### Which of the crystals of space group Pa-3 comes closest to a target Debye temperature

Which of these 10 crystals of space group Pa-3 has a Debye temperature of 267.2 K, give or take 10.0 K? One candidate at a time, r2SCAN+D3(BJ) calculations in VASP answer that. Earlier calculations give the mean nearest-neighbour distance of every candidate, listed below.

| candidate | mean nearest-neighbour distance (Å) |
|---|---|
| PtS2 | 2.3950 |
| AlSb | 2.6328 |
| AlP | 2.3090 |
| HfTe2 | 2.8928 |
| TiS2 | 2.4466 |
| TiSe2 | 2.5762 |
| AlAs | 2.4031 |
| RuS2 | 2.2309 |
| TiTe2 | 2.8588 |
| RuSe2 | 2.4690 |

Among crystals of space group Pa-3, a larger mean nearest-neighbour distance mostly goes with a lower Debye temperature, at least in earlier results. That is a useful guide here. First up is RuSe2, which gives 457.6 K. Since the result is above the target, I picked TiTe2, with a larger mean nearest-neighbour distance of 2.8588 Å, and got 262.2 K. It falls within the tolerance, so the crystal has been found.